For Na2Te (antifluorite), the minimum direct gap should be 3.34 eV, within 0.03 eV. Which pressure gives this? HSE06@PBE calculations in GPAW 26.7.0 are used to find out. The geometries used here were relaxed with another method, PBEsol. The choice of setting is limited to 0, 1.5, 3, 4.5 and 6 GPa.

The calculation at 0 GPa comes first. It gives 2.84 eV. The first value was too low, and it came from an end setting. Only one direction is open. The next run uses 1.5 GPa and gives 3.04 eV. Right direction, not far enough. We continue to 3 GPa and get 3.21 eV. The last two runs give a straight line. It reaches the target at about 4.1 GPa. We run at 4.5 GPa, the nearest setting, and get 3.36 eV. That is close enough. The search took four runs.